The task was to find, by calculation with PBE in GPAW, the pressure at which AlGa3Sb4 (P3m1) has a band gap of 0.372 eV within 0.020 eV. Keep in mind that we can run it at 0, 2, 4 and 6 GPa, and at no other setting.

Starting at 0 GPa, the result was 0.000 eV.

Next comes 2 GPa, with a result of 0.169 eV. The reason for this choice is that the first run, at an end of the available settings, gave a value that was too low, which leaves only one side open.

Going by a straight line through the last two points, the target should be reached near 4.4 GPa. The nearest available setting, 4 GPa, gave 0.286 eV.

The linear estimate from the two latest runs is about 5.5 GPa. At 6 GPa, the nearest setting available, the result was 0.370 eV.

That meets the target within the tolerance, so there was no need to go further. In all, the search used four runs.